For Al7GaN8 (P3m1), we look for the biaxial strain in the (0001) plane that gives a mean nearest-neighbour distance of 1.892 Å within 0.001 Å. The mean nearest-neighbour distance is calculated with SevenNet-l3i5, using SevenNet 0.13.0. Runs can be done at -2.25, -1.5, -0.75 and 0 %, and at no other setting.

Starting at 0 %, the calculation gives 1.908 Å. At this point the result is too high. It is known that stretching a crystal usually moves its atoms apart. Applying this, the next setting is -0.75 %, and the run gives 1.900 Å. The linear estimate from the last two runs is about -1.50 %. At -1.5 %, the nearest available setting, the result is 1.892 Å. The value is close enough to the target of 1.892 Å, so no further run is needed.